Which pressure gives the target mean nearest-neighbour distance in Si5Ge (P3m1)

Which pressure gives Si5Ge (P3m1) a mean nearest-neighbour distance of 2.368 Å, within 0.002 Å? This is found by calculation, with PBE in GPAW 26.7.0. The choice is restricted to 0, 1, 2, 3 and 4 GPa.

The search begins at 0 GPa, which gives 2.377 Å. 1 GPa is tried next because the value so far is too high and pressure usually brings the atoms closer together. The result is 2.368 Å. The result is within the tolerance. The search is complete after two runs.